Looking for the strain along [1-100] under uniaxial stress that gives Hf5CN4 (R-3m) the wanted density

Task: tune the strain along [1-100] under uniaxial stress until Hf5CN4 (R-3m) has a density of 13.56 g/cm³, within 0.01 g/cm³. All runs are PBE in VASP 6.6.1. The available settings are limited to -1.5, -0.75, 0, +0.75 and +1.5 %, and the answer must be sought among these.

We started at 0 % and got 13.46 g/cm³. With the value too low and knowing that stretching a crystal usually lowers its density, we step over to -0.75 %. That run gives 13.51 g/cm³. Going by a linear estimate, about -1.50 %. The nearest setting is -1.5 %, giving 13.56 g/cm³. This falls within the tolerance of the target, and the search ends after three runs.